### Searching crystals of space group Imm2 for a chosen density

We have 12 crystals of space group Imm2 and want one whose density is 5.714 g/cm³, give or take 0.300 g/cm³. The density is calculated with GPAW at the PBEsol level, one crystal at a time. The table below lists the mean atomic mass of each candidate, which is already known.

| candidate | mean atomic mass (u) |
|---|---|
| CsRbPdIBr5 | 95 |
| ScTaNb2Mn2 | 87 |
| TaW3Si7Ge | 83 |
| Zn2HgSe3 | 95 |
| In2GeTe2S2 | 89 |
| SiGe7Sn2 | 77 |
| TaWN2 | 98 |
| Ga5Sb2As3 | 82 |
| YScBN3 | 31 |
| Ta2GeTe | 141 |
| Al2AsP | 40 |
| GaIn2Sb2As | 103 |

A helpful pattern from earlier results on crystals of space group Imm2 is that a higher mean atomic mass usually comes with a higher density. We follow it when choosing.

We start with Al2AsP, whose density comes out as 3.881 g/cm³.

Since the value is too low, we look for a higher mean atomic mass. Ga5Sb2As3 has 82 u, and its result is 5.395 g/cm³.

A linear estimate from the last two results suggests a mean atomic mass of about 91 u. Among those left, In2GeTe2S2 is nearest at 89 u. Its result is 5.876 g/cm³.

This is within the tolerance, so this crystal is the one we were looking for.